**Picking a crystal with a set minimum direct gap from crystals of four elements**

To find a crystal among 12 crystals of four elements with a minimum direct gap of 2.3 eV (within 0.1 eV), I calculated candidates one at a time using SCAN in GPAW. For the structures themselves, a prior relaxation with rev-vdW-DF2 was used.

Below is the mean atomic mass of each candidate, which is known in advance.

| candidate | structure | mean atomic mass (u) |
|---|---|---|
| YGe2SbTe5 | P3m1 | 110.4 |
| WMo3Te6Se2 | P3m1 | 116.3 |
| GaAsP2Se6 | P2_1 | 68.0 |
| CuSn2SbF8 | P4mm | 47.9 |
| Hf2PtSn2Se10 | P3m1 | 105.3 |
| W3MoTe4Se4 | P3m1 | 122.8 |
| GeBiSb3Te7 | P3m1 | 128.3 |
| Ge4TeSe2S | Pm | 76.0 |
| WMoTe2S2 | P3m1 | 99.9 |
| CuSn2SbBr8 | P4mm | 88.5 |
| Al2B2PN3 | Pmm2 | 18.6 |
| GaAsP2Te6 | P2_1 | 97.2 |

To pick the next candidate, it helps that earlier results for crystals of four elements show the minimum direct gap mostly falling as the mean atomic mass rises: a higher mean atomic mass tends to mean a smaller minimum direct gap.

1. First up is W3MoTe4Se4, which gives 0.6 eV.
2. To bring the value up, CuSn2SbF8 is next, as its mean atomic mass is lower (47.9 u). The result is 1.9 eV.
3. Based on a straight line through the previous two results, a mean atomic mass of about 24.9 u should do it. That makes Al2B2PN3 (18.6 u) the best choice left, and it gives 2.3 eV.

Close enough: this is the crystal that was wanted.